# Finding the biaxial strain in the (0001) plane at which ZrHf2S6 (P-3m1) reaches a target band gap

At which biaxial strain in the (0001) plane does the band gap of ZrHf2S6 (P-3m1) reach 0.66 eV, within 0.01 eV? This question is answered by calculations with PBE+D3(BJ) in VASP. Only the settings -2.25, -1.5, -0.75 and 0 % can be used in the calculations.

A first calculation is made at 0 %. The result is 0.74 eV.

An initial value above the target, obtained at the limit of the range, left settings on only one side to try. Next was -1.5 %: 0.66 eV.

With this value the target of 0.66 eV is met within the tolerance, and the search is finished.